## The substitution energy of point defects in crystals that contain tungsten and the choice of a crystal

Among 13 point defects in crystals that contain tungsten, one with a substitution energy of 1.0 eV, within 0.1 eV, is sought. Candidates are calculated one at a time with PBE in the unnamed plane-wave code. For each candidate the change in volume per atom is known from earlier calculations and appears in the following table.

```
candidate  crystal structure                      defect  change in volume (%)
W                        bcc  Hf-doped, cell of 32 atoms                 0.736
WSiC2                 P6_3mc  Cr-doped, cell of 32 atoms                −0.860
W2Mo5                   C2/m  Ta-doped, cell of 28 atoms                 0.444
Ti9WGe6                 Amm2  Al-doped, cell of 32 atoms                 0.306
TaWN2                   Pmm2  As-doped, cell of 24 atoms                 5.297
Hf2W2C3                 R-3m   P-doped, cell of 28 atoms                 3.167
WSi2                  P6_222  In-doped, cell of 27 atoms                 2.624
W3Si4Ge2                C2/m  Sb-doped, cell of 27 atoms                 2.700
WMoO6                   P4mm   V-doped, cell of 32 atoms                −0.226
HfTi2WO8                Cmm2  Mo-doped, cell of 24 atoms                 0.632
W2MoSi6                 Fmmm  Nb-doped, cell of 27 atoms                 0.839
TaWMoP3                 P3m1  As-doped, cell of 24 atoms                 0.959
HfWN2                  P-6m2   O-doped, cell of 36 atoms                 0.170
```

Earlier results for point defects in crystals that contain tungsten show that those with a larger change in volume per atom mostly have a higher substitution energy. The choice of candidate follows this rule.

The first candidate is V-doped WMoO6, with a substitution energy of 0.7 eV. This result is too low, so a crystal with a larger change in volume per atom is taken next: O-doped HfWN2, with a change in volume per atom of 0.170 %. It gives −0.2 eV. For O-doped HfWN2, the result departs from the target despite the rule of thumb. The change in volume per atom is evidently not the only factor, and the search proceeds. Since the result is too low, As-doped TaWMoP3 is taken next, with its larger change in volume per atom of 0.959 %. It gives 1.0 eV. With this value inside the tolerance, the search is complete after three runs.